Target: a density of 4.71 g/cm³ for Zn2SeS (P3m1), tolerance 0.01 g/cm³. Variable: biaxial strain in the (0001) plane. Calculations: PET-MAD-S 1.6 in UPET 0.3.1. Runs are available only at the following settings: -1.5, -0.75, 0, +0.75 and +1.5 %.

The search starts at 0 %, which gives 4.74 g/cm³. Stretching a crystal usually lowers its density. With the value too high, this points to +0.75 % as the next setting. Result: 4.69 g/cm³. The results for the adjacent settings 0 % and +0.75 % enclose 4.71 g/cm³, yet each lies outside the tolerance. The closest result belongs to +0.75 % and amounts to 4.69 g/cm³. Joining the two results by a straight line gives an estimate of about +0.45 % for the target.